Calculations with r2SCAN in VASP are used to find the thickness of a film with (001) faces at which the mean nearest-neighbour distance of TiO2 (Pnma) comes to 1.8552 Å, within 0.0009 Å. The available runs cover 4.5, 9, 13.6 and 18.1 Å and nothing in between.

A first run at 18.1 Å returns 1.8372 Å. The search began at one boundary of the settings, where the value proved too low. Moving to the only side left, it tries 9 Å and finds 1.8445 Å. The result is closer, but not yet at the target, so we continue to 4.5 Å and get 1.8548 Å. This lies close enough to the target to end the search.